Which biaxial strain in the (0001) plane brings the Fermi velocity of CdCoO2 (R-3m) to 1.024 ×10⁵ m/s, within 0.020 ×10⁵ m/s? Calculations with PBEsol in GPAW 26.7.0 can answer this. The available settings are limited to 0, +1.2, +2.4 and +3.6 %, so the answer has to be taken from among these.

At +3.6 %, the calculation gives 0.572 ×10⁵ m/s. With the first run at the end of the available range giving a value that is too low, all remaining settings lie on one side of it. Of these, +2.4 % is tried next and gives 0.693 ×10⁵ m/s. Linearly, the target would be reached at about −0.9 %. The nearest setting available is 0 %, and it yields 1.033 ×10⁵ m/s. This meets the target within the tolerance. The search is complete after three runs.